Task: among 9 sheets that contain titanium, find one with a work function of 5.33 eV to within 0.04 eV. Candidates are calculated one after another with PBE in SIESTA 5.4.2.

From earlier calculations we already know the mean nearest-neighbour distance for every candidate. Here they are:

| candidate | mean nearest-neighbour distance (Å) |
|---|---|
| TiMo2S6 | 2.414 |
| TiTe2 | 2.805 |
| TiBr3 | 2.565 |
| HfTiTe2Se2 | 2.701 |
| TiVO4 | 1.955 |
| TiMo2Te6 | 2.748 |
| Ti3Se5S | 2.529 |
| HfTi2Se6 | 2.613 |
| TiMo2Se6 | 2.556 |

Earlier results for sheets that contain titanium show that those with a larger mean nearest-neighbour distance mostly have a smaller work function, which helps pick the next candidate.

1. Ti3Se5S goes first and gives 5.48 eV.
2. Too high, so we chose HfTi2Se6, with a larger mean nearest-neighbour distance of 2.613 Å. It gives 5.33 eV.

That matches 5.33 eV within the tolerance, so this is our crystal.